Runs with r2SCAN in VASP 6.6.1 are used to find the pressure at which ZrHf2N2 (R3m) reaches a reflectance at 589 nm of 49.10 %. A deviation of up to 0.04 % is accepted. The runs are limited to 0, 2.5, 5 and 10 GPa.

At 5 GPa, the first run yields 49.48 %.

The value is above the target. The direction is not yet known, so a second run follows at 0 GPa. It gives 49.11 %. This result meets the target. The search stops after two runs.